## Which of the crystals that contain vanadium has the wanted density

Which of 12 crystals that contain vanadium has a density of 10.4 g/cm³, within 0.2 g/cm³? The density is calculated with SevenNet-l3i5 in SevenNet, one candidate at a time.

The table below lists each candidate with its mean atomic mass, which is known in advance.

| candidate | mean atomic mass (u) |
|---|---|
| TiV3Pd4Si4 (Pm) | 62 |
| VNiSb (half-Heusler) | 77 |
| Ba2VPN4 (P4mm) | 52 |
| VCr3 (Fm-3m) | 52 |
| VO2 (Imma) | 28 |
| LuVO3 (Imma) | 55 |
| V3Sn (Pm-3n) | 68 |
| Hf2V2Si3Ge (Pm) | 77 |
| MgV2SnO8 (Amm2) | 31 |
| V12AlSn3 (Fm-3) | 62 |
| VPb3 (Pm-3n) | 168 |
| BaVS3 (P6_3/mmc) | 57 |

For crystals that contain vanadium, previous results suggest a simple guide: where the mean atomic mass is higher, the density is mostly higher as well. The candidates are picked with this in mind. The first calculation, for Hf2V2Si3Ge, gives a density of 8.1 g/cm³. The value is too low. A higher mean atomic mass should help, so VPb3 (168 u) is next. Its result is 10.3 g/cm³. The search ends with this crystal, after two runs.